# How to pick, from films that contain selenium, a crystal with a chosen ionisation energy

We want to find, among 9 films that contain selenium, a crystal with an ionisation energy of 6.1 eV, allowing 0.1 eV either way. The ionisation energy is calculated for one candidate after another with HSE06@PBE in GPAW 26.7.0. The structures used here were relaxed beforehand with PBE, another method.

The following table collects the band gap of each candidate from earlier calculations.

```
candidate        crystal structure                    film  band gap (eV)
CaSeO3(110)                   Pnma                   5.2 Å          6.007
Bi2Se3(001)                   Pnma                   5.7 Å          1.176
BaPbSeS(11-20)                 R3m                   9.0 Å          2.645
Cd3TeSe2(11-20)               P3m1                   9.0 Å          1.946
MgCdSe2(10-10)              P6_3mc                   7.5 Å          2.237
MgCdSeS(11-20)                P3m1                   4.2 Å          3.603
Si2SeO3(001)                     –  7 Å, Se at the surface          3.543
Ga2SeS2(100)                  Imm2                   3.7 Å          3.456
Cd3SeS2(11-20)                P3m1                   8.5 Å          2.336
```

Earlier results for films that contain selenium show that those with a larger band gap mostly have a higher ionisation energy. We can use this to guide our choice.

We start with Cd3SeS2(11-20). The calculation gives 6.5 eV. We are above the target, so we go to Cd3TeSe2(11-20), whose band gap of 1.946 eV is smaller. This gives 6.1 eV. This is within the tolerance of the target, so this crystal is the one we were looking for.